**Target transverse strain of MoS2 (P6_3/mmc): scan over strain along [1-100] under uniaxial stress**

We searched for the strain along [1-100] under uniaxial stress that brought the transverse strain of MoS2 (P6_3/mmc) to 0.373 %, within 0.040 %, using PBE+D3(BJ) calculations in VASP. Only the settings -2, -1, +1 and +2 % were accessible to the calculations.

The first run, at +1 %, gave -0.185 %. The value at that point was too low. Since a crystal that is stretched in one direction usually shrinks across it, the next run used -1 %, which gave 0.183 %.

A straight line through the last two runs reached the target at about -2.0 %. The nearest available setting was -2 %, which gave 0.374 %. This was close enough to the target, and we stopped the search at that point.

Below, the runs are listed in the order they were made.

| strain (%) | transverse strain (%) |
|---|---|
| 1 | -0.185 |
| -1 | 0.183 |
| -2 | 0.374 |